Which of 10 crystals of space group R-3m that contain silicon has a mean nearest-neighbour distance of 2.549 Å within 0.009 Å? To answer this, candidates were calculated one after another using PBE as implemented in VASP.

The table below lists the candidates together with their mean atomic mass, which is known in advance.

| candidate | mean atomic mass (u) |
|---|---|
| Hf2Si | 128.35 |
| CoPtSi4 | 61.06 |
| CoRuSi4 | 45.39 |
| Co2NiRuSi4 | 48.75 |
| CoPdRu2Si8 | 49.35 |
| Nb2SiC | 56.48 |
| Si3Ge2 | 45.90 |
| NiRuSi4 | 45.35 |
| CoRu3Si8 | 48.90 |
| CoPt3Si8 | 72.40 |

The choice of the next candidate draws on earlier results for crystals of space group R-3m that contain silicon, in which a higher mean atomic mass was mostly accompanied by a larger mean nearest-neighbour distance. The first calculation, for CoPdRu2Si8, yields a mean nearest-neighbour distance of 2.391 Å. The result is under the target, so we moved to CoPt3Si8, a crystal with a higher mean atomic mass (72.40 u). Its value is 2.411 Å. The value lies below the target. The next candidate, Hf2Si, has a higher mean atomic mass of 128.35 u and yields 2.604 Å. The search ended without success. Judging from the values already computed and from the rule by which candidates were chosen, a suitable crystal would have its mean atomic mass in the range 72.40 u to 128.35 u. No remaining candidate meets this condition. Of those calculated, Hf2Si came closest, at 2.604 Å.